### Biaxial strain in the (001) plane as a means of adjusting the volume per atom of Pb8SeS7 (P2/m)

The aim was to find the biaxial strain in the (001) plane that brings the volume per atom of Pb8SeS7 (P2/m) to 26.639 Å³, within 0.040 Å³. The calculations used r2SCAN in VASP 6.6.1. Only the settings -1.5, -0.75, 0, +0.75 and +1.5 % can be computed.

We started at -0.75 % and obtained 26.816 Å³. So far the result is too high. It is known that stretching a crystal usually gives it more volume. The search therefore moves to -1.5 %. There the value is 26.614 Å³. This lies within the tolerance of the target value. No further runs are needed.